Which of 11 crystals that contain scandium has a formation energy of −1.97 eV/atom, within 0.10 eV/atom? We calculate the formation energy with LDA in SIESTA, one candidate at a time.

From earlier calculations, the mean nearest-neighbour distance of each candidate is known:

```
candidate,structure,mean nearest-neighbour distance (Å)
Sc2TaNbO8,P2,1.9354
Sc2AlGa2N5,R3m,2.1145
Sc3AlB2N6,Cm,1.6993
ScBiTeSe2,R3m,2.7760
Sc2Ge2Te5,P-3m1,2.8774
Sc3Hf,P-6m2,3.0731
ScAlN2,P-3m1,2.1088
YScAl2N4,Pmm2,2.0872
Sc3SbTe6,R3m,2.8691
YScAl2O6,R3,1.9501
Sc4AlInN6,Cmmm,2.1488
```

Earlier results for crystals that contain scandium give a useful rule. A larger mean nearest-neighbour distance mostly comes with a higher formation energy. So the mean nearest-neighbour distance guides the choice.

We calculate Sc3Hf first. It gives 0.01 eV/atom.

Since the result is too high, we choose a crystal with a smaller mean nearest-neighbour distance. This is Sc4AlInN6, at 2.1488 Å. Its result is −1.96 eV/atom.

This is the crystal we wanted. It took two runs.